Picking a crystal by volume per atom from among crystals of space group Imm2 that contain phosphorus

Which of these 13 crystals of space group Imm2 that contain phosphorus has a volume per atom of 30.762 Å³? We accept anything within 0.600 Å³ and check candidates one by one with rev-vdW-DF2 calculations in CP2K.

To guide the choice we have the mean atomic mass for all candidates, as listed here.

<table>
<tr><th>candidate</th><th>mean atomic mass (u)</th></tr>
<tr><td>In3SbAsP</td><td>95.4</td></tr>
<tr><td>B3AsP2</td><td>28.2</td></tr>
<tr><td>AlIn2As2P</td><td>72.9</td></tr>
<tr><td>GaIn2P3</td><td>65.4</td></tr>
<tr><td>Ga2InP3</td><td>57.9</td></tr>
<tr><td>Ga3SbAsP</td><td>72.8</td></tr>
<tr><td>TaNbP2</td><td>84.0</td></tr>
<tr><td>AlIn4AsP4</td><td>68.5</td></tr>
<tr><td>Al2GaAs2P</td><td>50.8</td></tr>
<tr><td>Al3SbAsP</td><td>51.4</td></tr>
<tr><td>TaNbAsP</td><td>94.9</td></tr>
<tr><td>B3As2P</td><td>35.5</td></tr>
<tr><td>P3N5</td><td>20.4</td></tr>
</table>

We can use a trend from earlier results: among crystals of space group Imm2 that contain phosphorus, the mean atomic mass and the volume per atom mostly rise together. So when the volume per atom should be larger, we pick a candidate whose mean atomic mass is higher.

Starting with AlIn4AsP4, the volume per atom is 25.776 Å³. This is below the target. The next crystal is TaNbP2, whose mean atomic mass of 84.0 u is higher. It gives 15.939 Å³. That went the wrong way: TaNbP2 took us away from the target. The mean atomic mass is only a rough guide. As the result falls short of the target, In3SbAsP, with a higher mean atomic mass of 95.4 u, is calculated next and gives 30.735 Å³. This result is close enough to 30.762 Å³, which makes it the crystal we were after.